Target: a maximum zone-centre phonon frequency without LO shift of 579.3 cm⁻¹, with a tolerance of 10.0 cm⁻¹, from a pool of 8 crystals of space group P6_3mc. We calculate candidates one by one with r2SCAN in the unnamed code.

Earlier calculations give the mean nearest-neighbour distance of each candidate. The table below lists them.

\begin{tabular}{lr}
\hline
candidate & mean nearest-neighbour distance (Å) \\
\hline
HgS & 2.5673 \\
Ge3Sn & 2.5182 \\
TiRuWC & 2.2534 \\
CaHgSO & 2.3065 \\
ZnTe & 2.6458 \\
ZnS & 2.3333 \\
CdS & 2.5450 \\
YInCO & 2.2239 \\
\hline
\end{tabular}

In earlier results for crystals of space group P6_3mc, the maximum zone-centre phonon frequency without LO shift was mostly lower where the mean nearest-neighbour distance was larger. This tells us which candidate to try next. For Ge3Sn, the first candidate, the maximum zone-centre phonon frequency without LO shift is 265.8 cm⁻¹. Since that is too low, we choose YInCO, with a smaller mean nearest-neighbour distance of 2.2239 Å, and obtain 577.5 cm⁻¹. This is the crystal we were after, found after two runs.